Which of 13 crystals of three elements reaches a mean nearest-neighbour distance of 2.1991 Å, within 0.0300 Å? We answer this with PBEsol in GPAW 26.7.0, calculating one candidate at a time. The table below lists the mean atomic mass of each candidate, which is already known.

```
candidate	mean atomic mass (u)
ZrNb3N4 (P-6m2)	53.2
TaAl2C2 (P6_3/mmc)	51.8
ZrTiO4 (I-4m2)	33.8
AlInSe2 (Pmn2_1)	74.9
Ba4Se3S (Pm-3m)	102.3
LaWAs3 (R-3c)	109.5
Ti2SiC (R-3m)	34.0
InAgSe2 (P-4m2)	95.2
MnIrSb (half-Heusler)	123.0
TiNbAl6 (P4/mmm)	37.8
CoWGe (P-62m)	105.1
Ge3Te2S (I4/mmm)	84.2
TaVP2 (P4/mmm)	73.5
```

This trend holds for crystals of three elements in earlier results: as the mean atomic mass gets higher, the mean nearest-neighbour distance mostly gets larger. It guides which candidate comes next.

We start with CoWGe, whose mean nearest-neighbour distance comes out as 2.4017 Å.

The result exceeds the target. We pick InAgSe2, with a lower mean atomic mass of 95.2 u, and obtain 2.6012 Å.

The result for InAgSe2 moves away from the target, against the rule of thumb, so the mean atomic mass is not all that counts. Since the value is too high, we move to a lower mean atomic mass and calculate ZrNb3N4 (53.2 u), which yields 2.1919 Å.

This meets the target: ZrNb3N4 gives 2.1919 Å.